To find which of 12 crystals of space group Cm that contain tellurium reaches a density of 6.6 g/cm³ within 0.1 g/cm³, we ran PBE+D3(BJ) calculations in Quantum ESPRESSO, one candidate at a time.

The candidates and their already known mean atomic masses were as follows.

| candidate | mean atomic mass (u) |
|---|---|
| InSb3Te6 | 125 |
| Bi2Sb2TeSe4S | 114 |
| InSb3Te3Se3 | 110 |
| Cd2AsPTe6 | 110 |
| Bi2Sb2Te2Se3S | 119 |
| Bi3Sb3Te6SeS2 | 127 |
| BiSb3Te6 | 134 |
| Sb4Te5Se | 120 |
| Bi3SbTe6 | 151 |
| Bi2Sb2Te4SeS | 128 |
| In6TeSe4S | 97 |
| BiSb3Te5S | 124 |

Earlier results had shown that, for crystals of space group Cm that contain tellurium, the mean atomic mass and density mostly rise together, a higher mean atomic mass going with a higher density. This informed the choice.

1. The first candidate was BiSb3Te6, and its density came out as 7.0 g/cm³.
2. The value was above the target. We moved to a lower mean atomic mass and took Sb4Te5Se (120 u), which gave 6.6 g/cm³.

That matched the target of 6.6 g/cm³, and no further crystals were checked.